The aim here is to find the thickness of a film with (001) faces at which the work function of Al2Cu2Pt (C2/m) equals 3.776 eV to within 0.003 eV. The calculations use PBE as implemented in VASP 6.6.1. Calculations are available only at 4.5, 8.9, 13.4 and 17.8 Å.

At 8.9 Å, the starting point, the value is 3.793 eV. Since the result is too high and its dependence on the setting is not yet known, a second run follows at 17.8 Å. It yields 3.777 eV. The value falls within the tolerance, which ends the search after two runs.